At what share of Zn replaced by Mg does Zn (hcp) reach a mean nearest-neighbour distance of 3.1553 Å, to within 0.0300 Å? To find out, we run r2SCAN calculations in VASP 6.6.1 at several settings. You can choose from 0, 25, 50, 87.5 and 100 %. Other settings cannot be run.

Running at 50 % first, we obtain 2.8068 Å.
This is too low. To find out which way the value moves, we make a second run at 87.5 % and get 3.0652 Å.
Still short of the target after a step in the right direction. At 100 %, further along, the value is 3.1491 Å.
That meets the target: at 100 %, the value is 3.1491 Å. The search took three runs.